Finding the biaxial strain in the (110) plane that gives LaTe (rock salt) a chosen density

Using r2SCAN in VASP 6.6.1, I searched for the biaxial strain in the (110) plane at which LaTe (rock salt) has a density of 6.414 g/cm³, with a tolerance of 0.010 g/cm³. In practice, runs were possible at the following settings and no others: -1.5, -0.75, 0, +0.75 and +1.5 %.

A first run was made at +1.5 %, and the result is 6.370 g/cm³. It is known that stretching a crystal usually lowers its density. As the result up to this point was too low, this pointed towards +0.75 %, which gave 6.421 g/cm³. This lies close enough to the target of 6.414 g/cm³, and the search was therefore stopped after two runs.